Using r2SCAN in GPAW 26.7.0, we searched for the biaxial strain in the (100) plane giving a density of states near the Fermi level of 0.62 states/eV per atom for TaW (Cmmm), to within 0.01 states/eV per atom. All structures had first been relaxed with PBEsol. The available runs covered -3.6, -2.4, -1.2 and 0 % and no other settings.

The search began at 0 %, with a result of 0.71 states/eV per atom. Because the first run, at an extreme setting, already gave a value that was too high, the search could only move in one direction. -1.2 % came next and gave 0.67 states/eV per atom. A straight line through the last two runs reached the target at about -2.7 %. The nearest available setting was -2.4 %, which gave 0.64 states/eV per atom. Following a straight line through the previous two runs to about -3.2 %, we ran at the nearest setting, -3.6 %, and obtained 0.62 states/eV per atom. This met the target of 0.62 states/eV per atom within the tolerance after four runs in total.